**Search over biaxial strain in the (001) plane for a target volume per atom of MoGe2 (I4/mmm)**

To find the biaxial strain in the (001) plane giving MoGe2 (I4/mmm) a volume per atom of 15.146 Å³ (tolerance 0.020 Å³), a series of PET-OMat-S calculations was run in UPET. Permitted settings for the runs: -1, -0.5, 0, +0.5 and +1 %.

At 0 %, the calculated value is 15.382 Å³. Given that the present value is too high and that stretching a crystal usually gives it more volume, the appropriate next setting is -0.5 %. It gives 15.261 Å³.

A straight line through the last two runs reaches the target at about -0.98 %. The nearest available setting is -1 %, which gives 15.144 Å³. This is within the tolerance, and the search ends.